**Finding the strain along [111] under uniaxial stress that gives BeS (zinc blende) a target uniaxial stress**

For BeS (zinc blende), we look for the strain along [111] under uniaxial stress that gives a uniaxial stress of −2.757 GPa within 0.600 GPa, using PBEsol calculations in Quantum ESPRESSO. We restrict the calculations to the settings -3, -1.5, +1.5 and +3 %, since the setup admits no others.

The first run, at −3 %, gives −6.054 GPa. The current value is too low. Since more stretching needs more tensile stress, the search moves to +1.5 %, which gives 2.839 GPa. Drawing a straight line through the last two results, we expect the target at about −1.3 %. The run at −1.5 %, the nearest setting, yields −2.975 GPa. We accept −1.5 %, which gives −2.975 GPa and thus meets the target after three runs.